Screening crystals that contain boron for a target effective hole mass

The question is which of 14 crystals that contain boron reaches an effective hole mass of 0.737 mₑ, with a tolerance of 0.100 mₑ. Candidates are calculated individually with PBEsol in GPAW. Earlier calculations provide the band gap of all candidates. They are collected in the table below.

\begin{tabular}{lrr}
\hline
candidate & structure & band gap (eV) \\
\hline
B3AsP2 & I-4m2 & 1.085 \\
AlInB2O6 & R-3 & 4.095 \\
In2B3N5 & Imm2 & 1.259 \\
ScInB2S6 & R-3 & 1.237 \\
Al3GaB2As6 & P31m & 0.538 \\
B6P5N & P31m & 0.747 \\
AlB2P3 & I-4m2 & 0.432 \\
TaNbB2O8 & I-4m2 & 3.001 \\
Rb4B4Se9S3 & P1 & 1.582 \\
ScBN2 & R3m & 2.448 \\
B2SbP & P-4m2 & 0.507 \\
Al3BAs2P2 & Pmm2 & 0.571 \\
Al3InB2N6 & P1 & 3.154 \\
BAs & zinc blende & 1.086 \\
\hline
\end{tabular}

Earlier results for crystals that contain boron show that those with a larger band gap mostly have a larger effective hole mass. This guides the choice of the next candidate.

Starting with BAs, the result is 0.228 mₑ. The value falls short of the target, so the search moves to a larger band gap. Rb4B4Se9S3, at 1.582 eV, gives 1.068 mₑ. Fitting a straight line to the last two points gives a target band gap near 1.387 eV. In2B3N5, with 1.259 eV, is the nearest candidate left and gives 0.759 mₑ. With this result the target of 0.737 mₑ is met, and the search stops after three runs.